The question taken up next concerns PbTe (rock salt): which biaxial strain in the (001) plane gives it a density of 8.60 g/cm³, to within 0.05 g/cm³? It is settled by calculations with PBEsol in Quantum ESPRESSO 7.5. Calculations are available at -3, -1.5, 0, +1.5 and +3 % and at no other settings.

We begin at -3 %, where the calculation yields 8.85 g/cm³.

So far the result is too high. It is known that stretching a crystal usually lowers its density, and this points the search toward 0 %. The value there is 8.34 g/cm³.

A straight line through the last two runs reaches the target at about -1.5 %. The nearest available setting is -1.5 %, which gives 8.59 g/cm³.

Since this falls within the tolerance, the search is complete.

For reference, the table below lists every run in the sequence in which it was made.

| strain (%) | density (g/cm³) |
|---|---|
| -3 | 8.85 |
| 0 | 8.34 |
| -1.5 | 8.59 |